The task is to find the pressure that brings the density of ScAlO3 (C2/c) to 4.266 g/cm³ within 0.010 g/cm³. To this end, calculations were performed with PBE in the unnamed plane-wave code. Runs are possible at 0, 4, 8 and 12 GPa and at no other settings.

The initial run was made at 0 GPa and produced 4.107 g/cm³.

Because pressure raises the density, a value that is too low indicates which side of the range to pursue. The run at 4 GPa was chosen on that basis and yields 4.192 g/cm³.

A straight line through the last two runs reaches the target at about 7.5 GPa. The nearest available setting is 8 GPa, which gave 4.272 g/cm³.

The result is within the tolerance, so no further runs are required.